# Tuning the minimum direct gap of C (diamond) by biaxial strain in the (110) plane

This section determines the biaxial strain in the (110) plane for which the minimum direct gap of C (diamond) is 4.745 eV within 0.040 eV. All runs use PBEsol in FLEUR. Structural relaxation had been carried out beforehand with PBE. Runs are available at 0, +1, +2 and +3 % and at no intermediate or further settings.

Starting at 0 %, the calculated value is 5.538 eV.

The first run used a setting at one end of the available range, and the result was too high. Only settings on one side are therefore left, and +1 % was run next. It gave 5.263 eV.

The straight line through the two most recent results crosses the target at about +2.9 %. At +3 %, the nearest setting available, the result is 4.749 eV.

This meets the target: at +3 %, the value is 4.749 eV.

The table below lists all runs described above in the order in which they were carried out.

```
strain (%)  minimum direct gap (eV)
0                             5.538
1                             5.263
3                             4.749
```